Adjusting the pressure to reach a target Grüneisen parameter in AlAs (zinc blende)

In this example, the pressure is sought at which the Grüneisen parameter of AlAs (zinc blende) reaches 0.36, within 0.02. The question is answered by calculations with PBEsol in Quantum ESPRESSO. Runs are restricted to a fixed set of settings, namely 0, 1.5, 3, 4.5 and 6 GPa.

First, the calculation is run at 4.5 GPa, giving 0.29. Here the result lies too low. To find out which way to go, a second run is needed, and it is made at 6 GPa. A value of 0.20 is obtained.

A linear estimate from the last two runs puts the target at about 3.3 GPa. Since the nearest setting that can be used is 3 GPa, the next run is made there. It gives 0.37. The result is close enough to the target, 0.36, and no further runs are needed. In total, three runs were made.